**Biaxial strain in the (001) plane required for a target product of resistivity and mean free path in Ir (fcc)**

The aim is to find the biaxial strain in the (001) plane at which Ir (fcc) has a product of resistivity and mean free path of 3.786 ×10⁻¹⁶ Ω m², to within 0.009 ×10⁻¹⁶ Ω m². Calculations were performed with optB88-vdW using SIESTA. The search is restricted to the computed settings, namely -3, -1.5, 0, +1.5 and +3 %.

The first run, at 0 %, gives 3.733 ×10⁻¹⁶ Ω m². The value is too low, and a single point does not indicate the direction of change. A second run at +1.5 % gives 3.737 ×10⁻¹⁶ Ω m². The direction was correct, but the target was not yet reached. At +3 %, the result is 3.781 ×10⁻¹⁶ Ω m². As the result falls within the tolerance, the search is complete.